# Candidates from crystals of two elements for a required product of resistivity and mean free path

Candidates: 12 crystals of two elements. Wanted: a product of resistivity and mean free path of 11.502 ×10⁻¹⁶ Ω m², allowing 0.400 ×10⁻¹⁶ Ω m². Each is calculated in turn with PBE in VASP.

From previous calculations, the volume per atom of each candidate is as follows.

```
candidate   structure  volume per atom (Å³)
CoMo             R-3m                  13.3
TaW         CsCl type                  17.1
LaMg        CsCl type                  31.2
CaAg3      Cu3Au type                  21.3
Ga2Ag            R-3m                  18.3
TiAl        CsCl type                  16.2
VMn         CsCl type                  11.8
NbMo2            Fmmm                  16.5
MgAg        CsCl type                  18.5
NaIn            Fd-3m                  26.0
CoCu3           Fm-3m                  11.8
NiPb2            Pnnm                  24.4
```

Guide for the search: among crystals of two elements, the volume per atom and the product of resistivity and mean free path have mostly risen together in earlier results, a larger volume per atom going with a larger product of resistivity and mean free path.

Started with TaW. Its product of resistivity and mean free path comes out at 6.236 ×10⁻¹⁶ Ω m².

Since the last result is too low, tried NiPb2 (a larger volume per atom, 24.4 Å³) and got 12.652 ×10⁻¹⁶ Ω m².

A straight line through the last two results puts the target at a volume per atom of about 23.1 Å³. Nearest of those left is CaAg3, at 21.3 Å³, and it gives 9.519 ×10⁻¹⁶ Ω m².

Search finished after three runs with no match. On the present results and the search rule, the volume per atom wanted lies between 21.3 Å³ and 24.4 Å³. The untried candidates all fall outside that range. Of those calculated, NiPb2 came closest, at 12.652 ×10⁻¹⁶ Ω m².